The density of AlPt (CsCl type) should come to 13.166 g/cm³, within 0.010 g/cm³. The question is which biaxial strain in the (001) plane achieves this. Runs with MEAM in LAMMPS are used to find out. Only -1.5, -0.75, 0, +0.75 and +1.5 % can be used. Other settings are not available for runs.

The opening run uses 0 %. It yields 13.144 g/cm³. The value so far is too low. It is known that stretching a crystal usually lowers its density. The next setting is therefore -1.5 %. It gives 13.249 g/cm³. The runs at -1.5 % and 0 % lie on either side of the target. The setting -0.75 % lies between them. There the value is 13.194 g/cm³. The target, 13.166 g/cm³, sits between two neighbouring settings. These are -0.75 % and 0 %. Each result is outside the tolerance. 0 % gives the nearer value, 13.144 g/cm³. Interpolating between them gives roughly -0.33 %.